Among 12 crystals of space group C2, we want one whose band gap is 1.58 eV, within 0.20 eV. The band gap comes from r2SCAN calculations in VASP, one crystal at a time. For every candidate, the mean atomic mass is known in advance. Here it is.

| candidate | mean atomic mass (u) |
|---|---|
| CuAg5As2S8 | 63.1 |
| Sn4TeSeS6 | 72.8 |
| Ga3AsP2O12 | 29.9 |
| Na2TaNbO6 | 41.6 |
| TaNbAl2O8 | 38.0 |
| Al8Ga2SbAs5P4 | 48.8 |
| Al3Ga3In2As8 | 69.9 |
| Zn2Ge2As3P | 66.5 |
| Al2In3Sb5 | 100.7 |
| Li2Ga2TeS3 | 47.1 |
| Zn3CuSiSn3P8 | 55.7 |
| Mg10TlPb | 54.6 |

Among crystals of space group C2, the band gap is mostly smaller where the mean atomic mass is higher. This is known from earlier results. We choose candidates with it in mind. First we calculate TaNbAl2O8. Its band gap is 3.26 eV. This is too high. So we pick a crystal with a higher mean atomic mass: Mg10TlPb, with 54.6 u. It gives 0.00 eV. A linear estimate from the last two results gives a mean atomic mass of about 46.6 u. Among the crystals left, Li2Ga2TeS3 is nearest, at 47.1 u. It gives 3.03 eV. We draw a straight line through the last two results. It points to a mean atomic mass of about 50.7 u. The closest remaining crystal is Al8Ga2SbAs5P4 (48.8 u). Its result is 1.52 eV. With 1.52 eV, Al8Ga2SbAs5P4 meets the target. In total we made four runs.